# Search for the thickness of a film with (11-20) faces that gives TiAl (WC type) the wanted work function

Here the question is at what thickness of a film with (11-20) faces the work function of TiAl (WC type) comes to 3.799 eV within 0.020 eV, and it is answered by PBEsol calculations run in GPAW. Only the settings 4.3, 5.7, 7.1 and 8.5 Å were accessible in the calculations.

Starting at 7.1 Å, the calculation yields 3.442 eV.

This is below the target, and since a single run does not show which direction to take, a second run follows at 4.3 Å, giving 3.807 eV.

That is close enough to 3.799 eV, and the search concludes after two runs.